Screening point defects in crystals that contain yttrium by substitution energy

We search 9 point defects in crystals that contain yttrium for a substitution energy of 7.527 eV, within 0.300 eV. Candidates are calculated one by one with PBE in CP2K.

Each candidate's distance to the site's neighbours, taken from earlier calculations:

\begin{tabular}{lrrr}
\hline
candidate & crystal structure & defect & mean distance to neighbours (Å) \\
\hline
YPtBi & half-Heusler & Sb-doped, cell of 24 atoms & 2.87 \\
Y2PCl3 & P4/mmm & S-doped, cell of 24 atoms & 2.82 \\
YCI & – & Lu-doped, sheet, cell of 24 atoms & 2.53 \\
YF3 & ReO3 type & Mn-doped, cell of 32 atoms & 2.02 \\
NaYF4 & R-3m & Ti-doped, cell of 24 atoms & 2.18 \\
YNbO4 & P2\_1 & Hf-doped, cell of 24 atoms & 2.17 \\
YBiO4 & I4\_1/amd & Pb-doped, cell of 24 atoms & 2.42 \\
YAl3 & Cu3Au type & Pb-doped, cell of 32 atoms & 3.13 \\
YB2C2 & P4/mbm & Sr-doped, cell of 40 atoms & 2.78 \\
\hline
\end{tabular}

In point defects in crystals that contain yttrium, a larger distance to the site's neighbours tends to come with a lower substitution energy. Earlier results show this, and it steers the next pick.

The first candidate is Sr-doped YB2C2. Its substitution energy comes out as 1.149 eV. Since the value is too low, the next candidate has a smaller distance to the site's neighbours. That is Hf-doped YNbO4, with 2.17 Å. Its result is 0.389 eV. The result for Hf-doped YNbO4 moved away from the target, against the rule of thumb. So distance to the site's neighbours is not all that counts. The search goes on. Since the value is too low, the next candidate has a smaller distance to the site's neighbours. That is Mn-doped YF3, with 2.02 Å. Its result is 7.386 eV. So this crystal is the one. The search took three runs.